**Search over biaxial strain in the (100) plane for a target volume per atom of Hf2GeO6 (C222)**

Search over biaxial strain in the (100) plane for Hf2GeO6 (C222). Target volume per atom: 22.34 Å³ within 0.01 Å³. Each run is a PET-OMat-S calculation in UPET. The available settings are 0, +0.5, +1 and +1.5 %. No others can be run.

At 0 %, the first calculation gives 22.20 Å³. The result is too low. From physics, stretching a crystal usually gives it more volume. That points to +1 % as the next setting. +1 % gives 22.33 Å³. The value is within the tolerance. The target was 22.34 Å³. Runs made: two runs.